Calculations with PBE in VASP 6.6.1 were run on one candidate at a time to find which of 14 crystals that contain cadmium had an effective hole mass of 0.572 mₑ, within 0.070 mₑ.

For each candidate, minimum direct gap was available from earlier calculations and is shown here.

| candidate | minimum direct gap (eV) |
|---|---|
| Zn2Cd3SeS4 (R3m) | 0.6 |
| Cd8Te6SeS (Pmm2) | 0.5 |
| Ba3Ta2CdO9 (P-3m1) | 3.6 |
| CdSi2SnO7 (C2) | 2.8 |
| Mg2Cd3Te4Se (Cm) | 1.1 |
| LaYCdO4 (I4mm) | 2.1 |
| MgZn6CdS8 (P-42m) | 2.0 |
| Mg2Zn5CdS8 (R3m) | 1.7 |
| SrCdTeO (Cmcm) | 0.3 |
| ZnCdTe2 (Pmm2) | 0.7 |
| Tl2Cd2I3Cl3 (P-4m2) | 1.5 |
| Cd5Te3Se2 (Cm) | 0.4 |
| Mg2Cd2Te3Se (R3m) | 0.7 |
| Cd2PbF6 (I4/mmm) | 3.3 |

Earlier results for crystals that contain cadmium showed that those with a larger minimum direct gap mostly had a larger effective hole mass. This guided the choice of candidates. For the first candidate, Cd2PbF6, the calculated effective hole mass was 3.785 mₑ. The value was too high. The search moved to a smaller minimum direct gap with SrCdTeO (0.3 eV), which gave 0.164 mₑ. A straight line through the last two results gave about 0.6 eV for the minimum direct gap at the target. The candidate left closest to this was Zn2Cd3SeS4, at 0.6 eV, and it gave 0.358 mₑ. To bring the value up toward the target, ZnCdTe2 was taken next for its larger minimum direct gap of 0.7 eV. The result was 0.154 mₑ. Contrary to the rule of thumb, ZnCdTe2 moved the result away from the target. This showed that minimum direct gap alone did not decide the outcome, and the search went on. To bring the value up toward the target, Tl2Cd2I3Cl3 was taken next for its larger minimum direct gap of 1.5 eV. The result was 0.524 mₑ. Its result lay close enough to the target of 0.572 mₑ, so this was the crystal that was looked for.